### Finding the thickness of a film with (110) faces that gives InAs (zinc blende) a chosen minimum direct gap

For InAs (zinc blende), we want the thickness of a film with (110) faces that gives a minimum direct gap of 0.82 eV within 0.06 eV. Calculations with revPBE in SIESTA settle this. The crystal structures were relaxed beforehand with PBEsol. Runs are possible only at the following settings: 4.3, 8.6, 12.9 and 17.2 Å.

At 17.2 Å, the first result is 0.63 eV. Starting from an extreme setting gave a value that is too low. That leaves settings on one side only, and the next run, with 8.6 Å, gives 1.08 eV. The runs at 8.6 Å and 17.2 Å bracket the target. A run at 12.9 Å, between the two, gives 0.79 eV. That is close enough to the target of 0.82 eV, and the search stops.

All of the runs mentioned so far are collected below in the order they were made.

```
thickness (Å)  minimum direct gap (eV)
17.2                              0.63
8.6                               1.08
12.9                              0.79
```